Finding the share of I replaced by Cl at which CuI (zinc blende) reaches the wanted mean nearest-neighbour distance

Goal: the share of I replaced by Cl at which the mean nearest-neighbour distance of CuI (zinc blende) reaches 2.35 Å, within 0.01 Å. Calculations with SevenNet-0 in SevenNet answer this. Runs are possible only at 0, 25, 50, 75 and 100 %.

We start at 75 % and obtain 2.40 Å. The value is too high. With one run the direction is unknown, so we try 100 %, which gives 2.34 Å. The result meets the target of 2.35 Å within tolerance, and the search is complete. Exactly 2.35 Å would follow at about 95.8 %, interpolating between the runs.